This memo records a search for the biaxial strain in the (001) plane at which LaLuAl2O6 (I-42m) reaches a minimum direct gap of 3.879 eV, give or take 0.010 eV. All runs use PBEsol in GPAW 26.7.0. Only the following settings can be run: 0, +1, +2 and +3 %.

Starting point: 0 %, with a result of 3.789 eV. I began at one end of the available settings. The value was too low, so the only settings left to try were on one side, and I continued with +2 %. It gave 3.966 eV. A straight line through the last two runs reaches the target at about +1.0 %. The nearest available setting is +1 %, which gives 3.881 eV. This value is acceptable, and I stopped the search.